Screening of crystals of three elements by elastic constant C11

The aim is to find, among 13 crystals of three elements, one with an elastic constant C11 of 135.85 GPa within 10.00 GPa. Candidates are calculated one after the other with PET-OMat-S+D3(BJ) in UPET. For each candidate, the mean nearest-neighbour distance from earlier calculations is given in the table.

| candidate | mean nearest-neighbour distance (Å) |
|---|---|
| YSc2N3 (P-3m1) | 2.2905 |
| In2TeSe (R3m) | 2.7568 |
| Rb2SnBr6 (Fm-3m) | 2.8918 |
| In4SbP3 (P-43m) | 2.6038 |
| InB5N6 (P-62m) | 1.5179 |
| Ti3Si3N8 (P-6) | 1.7890 |
| Mg2PI (R3m) | 2.5328 |
| Mg3ZnO4 (R-3m) | 2.1094 |
| Ga2InP3 (P6_3mc) | 2.3895 |
| In2SbI (P6_3mc) | 2.9226 |
| Ga2InSb3 (P3m1) | 2.6826 |
| BaBeSe2 (P3m1) | 2.4523 |
| Ga5AsP4 (I-4) | 2.3663 |

The choice is guided by earlier results for crystals of three elements, in which a larger mean nearest-neighbour distance mostly coincides with a lower elastic constant C11.

1. The first candidate is Mg3ZnO4, with an elastic constant C11 of 321.38 GPa.
2. Above the target, the search moves to a larger mean nearest-neighbour distance and takes BaBeSe2 (2.4523 Å). This gives 34.13 GPa.
3. Joining the last two results by a straight line gives about 2.3309 Å as the mean nearest-neighbour distance for the target. Ga5AsP4, with 2.3663 Å, is nearest among those left and gives 132.28 GPa.

This result lies within the tolerance, so this crystal is the one looked for.